At which biaxial strain in the (0001) plane does the mean nearest-neighbour distance of Cd5HgSe4S2 (P3m1) reach 2.630 Å, within 0.001 Å? This is answered with PBE calculations in Quantum ESPRESSO. The accessible settings are limited to 0, +0.8, +1.6 and +2.4 %, and no intermediate values can be run.

A first run at +0.8 % yields 2.638 Å. So far the result is too high, and stretching a crystal usually moves its atoms apart. This points to 0 % as the next setting, which yields 2.630 Å. Here the result falls within the tolerance, which concludes the search.